Bulk modulus of SiGe (zinc blende) as a function of share of Ge replaced by C

The question is which share of Ge replaced by C brings the bulk modulus of SiGe (zinc blende) to 90.95 GPa, with a tolerance of 7.00 GPa. It is answered with PBE calculations in VASP. The available settings are limited to 0, 25, 50, 75 and 100 %.

The search begins at 100 %, which gives 212.45 GPa. The first run used the setting at one end of the range. Its value was too high. Only settings on one side are left, so 75 % is next. It gives 152.84 GPa. The linear estimate from the last two runs is about 49 %. The closest setting that can be run is 50 %, and it gives 113.65 GPa. From a straight line through the two latest points, the target lies at about 36 %. At 25 %, the nearest setting, the result is 91.57 GPa. With this result the target of 90.95 GPa is met within the tolerance, after four runs in total.